A search over biaxial strain in the (001) plane for a chosen volume per atom of LiFePO4 (Pnma)

For LiFePO4 (Pnma), the question was at which biaxial strain in the (001) plane its volume per atom would equal 10.87 Å³, to within 0.02 Å³. Runs with PET-OMat-S in UPET were made to answer it. Runs could be performed only at -1, -0.5, 0, +0.5 and +1 %.

A first run was made at 0 % and gave 10.76 Å³. The value so far was too low. Since stretching a crystal usually gives it more volume, the next run used +0.5 %, which gave 10.84 Å³. Continuing in the same direction as the last step, a run at +1 % gave 10.92 Å³. For +0.5 % and +1 %, two neighbouring settings, the results enclosed the target of 10.87 Å³ without either coming within the tolerance. I therefore recorded +0.5 % as the closest, with 10.84 Å³. Along a straight line between the two results, the target was reached at about +0.69 %.